Search among films that contain aluminium for a given electron affinity

This memo covers a search through 12 films that contain aluminium for an electron affinity of 3.333 eV, with a tolerance of 0.050 eV. I run PBE+D3 calculations in VASP on one candidate at a time. Structural relaxation was done separately, with PBEsol, before the calculations reported here.

For each candidate, the band gap is known from earlier calculations:

| candidate | crystal structure | film | band gap (eV) |
|---|---|---|---|
| AlGaInSb3(100) | Imm2 | 4.4 Å | 0.9 |
| Al4GaAs5(100) | I-4 | 9.0 Å | 0.6 |
| AlIn2Sb2As(11-20) | P3m1 | 8.9 Å | 0.9 |
| AlBP2(11-20) | R3m | 7.0 Å | 0.8 |
| AlInS3(11-20) | R3c | 12.6 Å | 1.1 |
| AlGaBP3(010) | Imm2 | 3.6 Å | 1.3 |
| AlGaPN(11-20) | P3m1 | 8.7 Å | 0.8 |
| Al2O3(11-20) | R3m | 9.0 Å | 3.4 |
| AlGaInN3(100) | P2_1 | 14.7 Å | 1.5 |
| GaAlAs2(11-20) | R3m | 12.1 Å | 0.9 |
| AlAgS2(11-20) | P3m1 | 15.7 Å | 1.6 |
| Al2B2PN3(010) | Cm | 6.7 Å | 1.7 |

Earlier results for films that contain aluminium show that those with a larger band gap mostly have a smaller electron affinity. This relation guides the choice among the candidates.

For AlAgS2(11-20), the first candidate, I get 4.144 eV.

That is too high, so the next candidate should have a larger band gap. I chose Al2O3(11-20), whose band gap is 3.4 eV. It gives 3.324 eV.

The result meets the target value 3.333 eV, so this is the crystal I was looking for.